Tuning the density of CaHg (CsCl type) by share of Hg replaced by Cd

To pin down the share of Hg replaced by Cd at which CaHg (CsCl type) had a density of 4.91 g/cm³, within 0.20 g/cm³, a series of LDA runs was made in GPAW 26.7.0. Only a fixed set of settings was available for the simulations: 0, 33.3, 66.7 and 100 %.

A first calculation at 0 % yielded 8.10 g/cm³. The first run had used the setting at one end of the range, and its value came out too high. That left only settings on one side, so the next run used 33.3 %, which gave 7.06 g/cm³.

The result moved toward the target without reaching it, so the search continued to 66.7 %, which gave 6.03 g/cm³. Since the last step had not gone far enough, a run at 100 % followed. It gave 5.01 g/cm³. This matched 4.91 g/cm³ closely enough, and the search was complete.